Which of 11 crystals that contain nickel has a shear modulus of 43.8 GPa, within 2.0 GPa? The shear modulus is calculated for one candidate at a time with SevenNet-0 in SevenNet.

Previous calculations supply the formation energy for all candidates. They are listed below.

<table>
<tr><th>candidate</th><th>formation energy (eV/atom)</th></tr>
<tr><td>Ni4Si3Ge (Pmc2_1)</td><td>−0.46</td></tr>
<tr><td>NiPt2Ru (P4/mmm)</td><td>0.05</td></tr>
<tr><td>Co4NiGe (P-6m2)</td><td>−0.01</td></tr>
<tr><td>AlNi4As3 (P-3m1)</td><td>−0.35</td></tr>
<tr><td>Ni3Ir (Pmm2)</td><td>0.01</td></tr>
<tr><td>Co2NiPtSi4 (Pm)</td><td>−0.60</td></tr>
<tr><td>Al4NiAg3 (R-3m)</td><td>−0.12</td></tr>
<tr><td>Ni3RuSi8 (Cmmm)</td><td>−0.40</td></tr>
<tr><td>NiPdSi (P3m1)</td><td>−0.50</td></tr>
<tr><td>Cs2NiPd2Se4 (Fmmm)</td><td>−0.73</td></tr>
<tr><td>FeCo3Ni3 (R3m)</td><td>0.07</td></tr>
</table>

The choice is guided by a trend seen in earlier results for crystals that contain nickel. In these, the shear modulus is mostly higher where the formation energy is higher.

For Ni3Ir, the first candidate, the calculation yields 70.4 GPa.

The result exceeds the target. We therefore turn to AlNi4As3, whose formation energy of −0.35 eV/atom is lower. Its value is 18.1 GPa.

Through the two latest results we draw a straight line, which meets the target near a formation energy of −0.17 eV/atom. We take Al4NiAg3, with −0.12 eV/atom, and obtain 27.2 GPa.

Too low a result points to a crystal with a higher formation energy. The choice is Co4NiGe, with −0.01 eV/atom. It yields 53.8 GPa.

The rule that guided the search, together with the results obtained, points to a formation energy between −0.12 eV/atom and −0.01 eV/atom. No candidate that remains untried has a formation energy in this range. The search therefore ends here without a result. Of the crystals computed, Co4NiGe came closest, with 53.8 GPa.